The question is at which biaxial strain in the (0001) plane the in-plane stress of MgSc2C2 (P-6m2) reaches 1.239 GPa, within 0.200 GPa. We answer it with PBE calculations in Quantum ESPRESSO. The set of possible runs is limited to -1, -0.5, +0.5 and +1 %.

Starting at +1 %, the result is 2.250 GPa.

The value so far is too high. We know that more stretching needs more tensile stress, so the next setting should lie on the side that corrects this. That points to -0.5 %, which gives -1.210 GPa.

A linear estimate from the last two points puts the target near +0.56 %. So we go to +0.5 %, the closest available setting, and get 1.132 GPa.

So the result falls within the tolerance, and the search is finished after three runs.

Here are all the runs described above, in the order they were made.

| strain (%) | in-plane stress (GPa) |
|---|---|
| 1 | 2.250 |
| -0.5 | -1.210 |
| 0.5 | 1.132 |